### Biaxial strain in the (10-10) plane required for a target mean nearest-neighbour distance in InGaZnO4 (R3m)

For InGaZnO4 (R3m), runs with PET-MAD-S 1.6 in UPET were used to locate the biaxial strain in the (10-10) plane that gives a mean nearest-neighbour distance of 1.983 Å ± 0.001 Å. Calculations are available only at the following settings: 0, +0.5, +1 and +1.5 %.

The search begins at +1 %, where the result is 1.988 Å. As stretching a crystal usually moves its atoms apart, and the value obtained so far was too high, the search continued with +0.5 %. The result was 1.985 Å.

A linear estimate from the last two results places the target near +0.17 %. The closest setting, 0 %, gives 1.983 Å. The search therefore ends, having required three runs in total.